### Search over biaxial strain in the (10-10) plane for a prescribed Fermi velocity of Mo2C (CdI2 type)

The question is at which biaxial strain in the (10-10) plane the Fermi velocity of Mo2C (CdI2 type) equals 6.217 ×10⁵ m/s, to within 0.020 ×10⁵ m/s. It is answered by WC calculations carried out in SIESTA 5.4.2. Runs are available only at the following settings: -1.5, -0.75, 0, +0.75 and +1.5 %.

Starting at 0 %, the result is 6.341 ×10⁵ m/s.

This is above the target. One run does not show in which direction to move, so a second run is made at +0.75 %. It gives 6.230 ×10⁵ m/s. The result agrees with the target of 6.217 ×10⁵ m/s within the tolerance. The search is complete after two runs.